**A screen of crystals that contain antimony by maximum zone-centre phonon frequency without LO shift**

Which of 14 crystals that contain antimony has a maximum zone-centre phonon frequency without LO shift of 454.5 cm⁻¹, within 20.0 cm⁻¹? The maximum zone-centre phonon frequency without LO shift is calculated with PET-MAD-S 1.6 in UPET 0.3.1, one candidate at a time.

The following table collects the mean nearest-neighbour distance of the candidates from earlier calculations.

| candidate | mean nearest-neighbour distance (Å) |
|---|---|
| Cu3SbP (P-6m2) | 2.28 |
| Al2In4Sb5P (P3m1) | 2.67 |
| Al6Sb3As2P (Pm) | 2.50 |
| La4SbAs3 (Pm-3m) | 3.13 |
| InPd2Sb (P-6m2) | 2.74 |
| Al5Sb2AsN2 (C2) | 2.13 |
| Al2InSb2As (I-4m2) | 2.62 |
| GaIn5SbN5 (P3m1) | 2.16 |
| B5Sb2AsN2 (C2) | 1.79 |
| Al2GaInSb4 (P3m1) | 2.69 |
| AlGa3Sb2N2 (Cm) | 2.12 |
| Al2Ga4SbAs5 (Pm) | 2.47 |
| Al4In4Sb3AsP4 (R3m) | 2.47 |
| NiSb (NiAs type) | 2.58 |

To choose among the candidates, we use what earlier results for crystals that contain antimony show: a larger mean nearest-neighbour distance mostly comes with a lower maximum zone-centre phonon frequency without LO shift. The search starts with AlGa3Sb2N2, which gives 648.0 cm⁻¹. Since the result lies above the target, we turn to a crystal with a larger mean nearest-neighbour distance. This is Al4In4Sb3AsP4, at 2.47 Å, and it gives 414.4 cm⁻¹. The value is too low. A smaller mean nearest-neighbour distance should help, so Cu3SbP (2.28 Å) is next. Its result is 449.8 cm⁻¹. This crystal meets the target of 454.5 cm⁻¹, and the search stops after three runs.